The biaxial strain in the (100) plane is varied until the volume per atom of Cu2AgSn (Amm2) equals 15.30 Å³ to within 0.02 Å³. Each run is a calculation with PBEsol in VASP. Runs can be carried out at -1.5, -0.75, 0, +0.75 and +1.5 % only.

At -1.5 %, the starting point, the calculation returns 15.21 Å³.

At this stage the result is too low. It is known that stretching a crystal usually gives it more volume. The search therefore moves to 0 %, where the calculated value is 15.42 Å³.

A straight line through the last two runs reaches the target at about -0.86 %. The nearest available setting is -0.75 %, which gives 15.31 Å³.

At -0.75 %, the value of 15.31 Å³ is sufficiently close to 15.30 Å³. In total, three runs were needed.